Goal: the biaxial strain in the (0001) plane where Si2Ge (P-3m1)'s in-plane stress comes to 3.812 GPa, within 0.400 GPa. Calculations are done with PBEsol in GPAW. We can run the calculation at -2, -1, +1 and +2 % only.

The calculation at +1 % comes first. It gives 1.957 GPa. The result is too low. Recall that more stretching needs more tensile stress. We therefore try +2 % and get 3.765 GPa. The result is close enough to 3.812 GPa. The search ends after two runs.